The aim here is to find the strain along [001] under uniaxial stress at which Pd2SiGe (Pmc2_1) has a volume per atom of 15.60 Å³ to within 0.01 Å³. We address this with MACE-MPA-0 in MACE. Runs are available at -2, -1, 0, +1 and +2 % and at no other settings.

The first run, at 0 %, gives 15.52 Å³. The value so far is too low. Since stretching a crystal usually gives it more volume, the next run moved to +1 %, which gave 15.56 Å³. From a straight line through the last pair of results, the target should be reached near +2.0 %. The nearest setting available to us is +2 %, and it yields 15.61 Å³. This is close enough to 15.60 Å³ to satisfy the tolerance, and the search stops at this point.